The goal is a mean nearest-neighbour distance of 2.178 Å, within 0.002 Å, for Ta3W2C5 (R-3m), and the setting we vary is the biaxial strain in the (0001) plane. All runs use PBEsol in VASP. Only the settings -1.5, 0, +1.5 and +3 % are available for runs, so the search is limited to these.

The first run, at 0 %, gives 2.192 Å.

Our current value is too high. Physics points the way here: stretching a crystal usually moves its atoms apart. Following that, we moved to −1.5 % and obtained 2.179 Å.

That is close enough to the target of 2.178 Å, and no further runs are needed.